### Finding the share of Lu replaced by Ti that gives LuH2 (fluorite) the wanted Young's modulus

We look for the share of Lu replaced by Ti at which LuH2 (fluorite) has a Young's modulus of 174.51 GPa, within 7.00 GPa, and run PET-OMAD-S calculations in UPET 0.3.1 to find it. We can run the calculations only at 0, 25, 50 and 75 %.

We begin with 75 %, which gives 95.09 GPa. We begin at the edge of the range and get a value that is too low. This leaves one direction open, so we continue with 25 % and obtain 175.96 GPa. That is close enough to the target of 174.51 GPa, and the search ends. Between the runs, an interpolation puts exactly 174.51 GPa at about 25.9 %.